Finding the pressure that gives Cs2MnAuCl6 (P-3m1) a chosen lattice parameter a

At which pressure does the lattice parameter a of Cs2MnAuCl6 (P-3m1) reach 6.919 Å, to within 0.040 Å? We answer this with PET-OMat-S calculations in UPET. The set of possible settings is limited to 0, 2, 4, 6 and 8 GPa.

Our first run is at 0 GPa. It yields 7.426 Å. Because pressure usually shortens the lattice parameters, a value that is too high calls for 2 GPa next. This run gives 7.110 Å. A linear estimate from the last two runs puts the target near 3.2 GPa. We run at 4 GPa, the closest setting available, and get 6.926 Å. This meets the target of 6.919 Å within the tolerance, so no further runs are needed. In total the search took three runs.